## Tuning the isotopically pure lattice thermal conductivity at 300 K of SrSe (rock salt) by biaxial strain in the (001) plane

We searched for the biaxial strain in the (001) plane that brings the isotopically pure lattice thermal conductivity at 300 K of SrSe (rock salt) to 19.96 W/(m K) within 0.30 W/(m K), calculating each setting with PBEsol in GPAW. Calculations are available only at -3.6, -2.4, -1.2 and 0 %, so the answer is limited to these settings.

The first run, at -3.6 %, gives 21.86 W/(m K).

With the first run at an extreme setting giving too high a value, there was only one way to go, and -2.4 % was run next, giving 20.11 W/(m K).

The result falls within the tolerance, so no further runs are needed. In total the search took two runs.